# Mean nearest-neighbour distance as a selection criterion within crystals of space group P-6m2 that contain molybdenum

The aim is to find, among 10 crystals of space group P-6m2 that contain molybdenum, a crystal whose mean nearest-neighbour distance is 2.7662 Å to within 0.0200 Å. The mean nearest-neighbour distance was computed with PET-MAD-S 1.6 in UPET, one candidate at a time.

Before the search, the mean atomic mass of each candidate was already available. It is listed below.

| candidate | mean atomic mass (u) |
|---|---|
| TiMo3N4 | 48.97 |
| ZrMo3N4 | 54.39 |
| Ir3Mo | 168.15 |
| Ru2Mo3N5 | 56.00 |
| WMo2C3 | 68.63 |
| HfMo3N4 | 65.30 |
| Ru3Mo | 99.79 |
| NbIr6Mo | 167.77 |
| Pt9Mo | 185.17 |
| Mg2MoC2F | 31.26 |

Earlier results for crystals of space group P-6m2 that contain molybdenum show that those with a higher mean atomic mass mostly have a larger mean nearest-neighbour distance. We use this to guide the choice of candidates.

The search begins with Mg2MoC2F. Its mean nearest-neighbour distance is 2.0148 Å.

The result falls short of the target, which points to a crystal with a higher mean atomic mass. For Ir3Mo, with 168.15 u, the value is 2.7224 Å.

The linear estimate based on the last two results is a mean atomic mass of about 176.62 u. We therefore calculated Pt9Mo, whose mean atomic mass of 185.17 u is the closest among those left, and obtained 2.7535 Å.

That matches the target of 2.7662 Å, so this is the crystal sought, found after three runs.